Which of the crystals of space group P3m1 has the wanted elastic constant C33

Target: an elastic constant C33 of 456.0 GPa, within 20.0 GPa. Candidates: 12 crystals of space group P3m1. Each is calculated in turn with PET-OMat-S in UPET. Each candidate's mean nearest-neighbour distance is already known from earlier calculations, as listed below.

| candidate | mean nearest-neighbour distance (Å) |
|---|---|
| NbMoCN | 2.21 |
| CoPtRuSi6 | 2.37 |
| Al6SbP5 | 2.41 |
| CrWP2 | 2.38 |
| HfTi3Al2C2 | 2.33 |
| In2Co2Au | 2.59 |
| TaNbVC3 | 2.17 |
| Zn4Cd4SeS7 | 2.44 |
| FeCuSbAs | 2.47 |
| ZrMoCN | 2.20 |
| Ge7C | 2.31 |
| MgCuTe2 | 2.65 |

In earlier results for crystals of space group P3m1, mean nearest-neighbour distance and elastic constant C33 mostly move in opposite directions. A candidate with a larger mean nearest-neighbour distance is therefore expected to have a lower elastic constant C33.

In2Co2Au comes first. Its elastic constant C33 is 215.7 GPa. The result falls short of the target, so a crystal with a smaller mean nearest-neighbour distance follows. CrWP2, with 2.38 Å, gives 446.2 GPa. A match. Search finished after two runs.